### Searching crystals that contain gold for a wanted formation energy

The task: find, among 12 crystals that contain gold, one with a formation energy of −1.22 eV/atom, to within 0.05 eV/atom. Each candidate is calculated separately with PBE+D3 in CP2K. We already know the volume per atom of every candidate from earlier calculations. Here they are.

\begin{tabular}{lrr}
\hline
candidate & structure & volume per atom (Å³) \\
\hline
AgAuTe4 & P2/c & 27.92 \\
Li2AuCl3 & P-3m1 & 18.30 \\
Al2Au & antifluorite & 17.81 \\
AuSbSeS & R3m & 28.36 \\
AlAuBr4 & R-3m & 25.93 \\
SrAu2O4 & I4\_1/a & 14.50 \\
Au2HgSiTe4 & I-42m & 30.84 \\
AuHg3O2 & Pmma & 19.34 \\
GaAuTe2 & R-3m & 24.35 \\
BaSrAu4O8 & I-4 & 15.22 \\
AlAuO2 & R-3m & 11.06 \\
BaAu2Se2 & I4/mmm & 24.02 \\
\hline
\end{tabular}

Earlier results for crystals that contain gold give a useful rule. A larger volume per atom mostly comes with a higher formation energy. So the volume per atom guides the choice.

First candidate: AgAuTe4. Result: −0.04 eV/atom. Above the target. Next candidate: BaSrAu4O8, with a smaller volume per atom of 15.22 Å³. Result: −1.16 eV/atom. A straight line through the last two results puts the target at a volume per atom of about 14.54 Å³. Of the remaining candidates, SrAu2O4 comes nearest (14.50 Å³). It gives −1.19 eV/atom. So this is the crystal we were looking for.